## Searching crystals that contain indium for a chosen band gap

Which of 14 crystals that contain indium has a band gap of 0.75 eV, to within 0.10 eV? We calculate the band gap for one candidate at a time, using PBE+U in GPAW. These calculations start from crystal structures that had been relaxed with another method, namely PBE.

The mean atomic mass is already known for all the candidates. It is listed below.

\begin{tabular}{lr}
\hline
candidate & mean atomic mass (u) \\
\hline
VInO4 (Cmmm) & 38.3 \\
InCuO2 (Pna2\_1) & 52.6 \\
InCu7O4 (P2/m) & 52.0 \\
Na2CrInO4 (C2/m) & 34.6 \\
InBO3 (R-3c) & 34.7 \\
AlInCu2O4 (P-3m1) & 41.6 \\
InCuO (Cmme) & 64.8 \\
InCuF4 (Cmmm) & 42.4 \\
InAuO (Cmme) & 109.3 \\
ScInCu2O4 (P2/m) & 43.9 \\
GaInCu2O4 (P-3m1) & 47.0 \\
InCuO2 (P4mm) & 52.6 \\
InCu3O2 (R-3m) & 56.2 \\
InCuO2 (P6\_3/mmc) & 52.6 \\
\hline
\end{tabular}

For crystals that contain indium, earlier results suggest that the band gap is mostly smaller where the mean atomic mass is higher. This is our guide in choosing the next candidate.

1. We start with InCu3O2, whose band gap comes out as 0.00 eV.
2. We are below the target, so we go to AlInCu2O4, whose mean atomic mass is lower at 41.6 u. This gives 0.78 eV.

This is within the tolerance, so this crystal is the one we were looking for.